Searching among sheets that contain oxygen for a target electron affinity

The question in this part is which of 12 sheets that contain oxygen has an electron affinity of 3.90 eV, within 0.20 eV, where the electron affinity is calculated for one candidate at a time with r2SCAN+D3(BJ) in the unnamed plane-wave code.

The band gap of each candidate is already known from earlier calculations and is listed in the table below.

```
candidate          form  band gap (eV)
GaHO2      single layer           3.38
Au2SO4     single layer           2.11
LuBiS2O        2 layers           0.77
AlHO2          4 layers           5.28
VMoO5          2 layers           0.68
AgNO2          3 layers           1.13
Bi2S2O     single layer           1.15
HfW2O8         2 layers           4.29
WMoO4          3 layers           0.98
Cu2SO4     single layer           2.41
ZnSn2O3        2 layers           1.87
ZnH2O2         3 layers           3.00
```

Previous results for sheets that contain oxygen reveal a tendency for a larger band gap to accompany a smaller electron affinity, and the candidates were chosen with this in mind.

The search begins with AlHO2, for which the calculation gives 0.71 eV. The result is too low, which points to a smaller band gap. The next candidate is therefore Cu2SO4, with a band gap of 2.41 eV, and it gives 3.01 eV. A straight line through the last two results puts the target at a band gap of about 1.30 eV. Of the remaining candidates, Bi2S2O comes closest with 1.15 eV, and it gives 3.93 eV. This value is sufficiently close to the target, so this crystal is the one the search was aiming for.